**Tuning the lattice parameter c of ZnSnSb2 (I-42d) by share of Sb replaced by P**

We searched for the share of Sb replaced by P that brought the lattice parameter c of ZnSnSb2 (I-42d) to 12.253 Å, to within 0.070 Å, using r2SCAN calculations in VASP 6.6.1. Only a fixed set of settings was available for the simulations: 0, 25, 50, 87.5 and 100 %.

A first calculation at 0 % yielded 12.656 Å.

Since the first run, at one end of the settings, had landed too high, the remaining candidates all lay on one side of it. The calculation at 50 % followed and returned 11.891 Å.

Fitting a straight line to the last two runs gave an estimate of about 26 %. The closest available setting was 25 %, and it yielded 12.283 Å.

That settled it. The result lay within the tolerance, and three runs had been enough.